**Tuning the mean nearest-neighbour distance of Al3InP4 (P-43m) by biaxial strain in the (001) plane**

The aim is to find the biaxial strain in the (001) plane that gives Al3InP4 (P-43m) a mean nearest-neighbour distance of 2.403 Å, to within 0.001 Å. Runs with PBEsol in GPAW settle the question. Runs are available only at the following settings: -0.5, 0, +0.5 and +1 %.

The first calculation is done at 0 % and comes out at 2.396 Å.

Going to +0.5 % is the natural next step, because the value is too low and stretching a crystal usually moves its atoms apart. The run at +0.5 % gives 2.400 Å.

Drawing a straight line through the last two results puts the target near +0.88 %. The closest setting on offer is +1 %, and it gives 2.404 Å.

That falls within the tolerance, which completes the search in three runs.